For Cs4SnS4 (P-43m), which share of S replaced by Te gives a band gap of 2.09 eV, within 0.06 eV? We answer this with calculations in VASP 6.6.1, using HSE06. The crystal structures had been relaxed beforehand with another method, PBEsol. Calculations can be run only at the following settings: 0, 25, 50, 75 and 100 %.

The first run, at 50 %, gives 2.46 eV. The value is too high. A single run cannot tell us in which direction to move, so we try 25 % next, which gives 2.81 eV. The last two points, joined by a straight line, reach the target at about 76 %. The closest available setting, 75 %, gives 2.23 eV. We are closer but not yet there. A run further on, at 100 %, yields 2.09 eV. This is within the tolerance of the target, and the search is complete.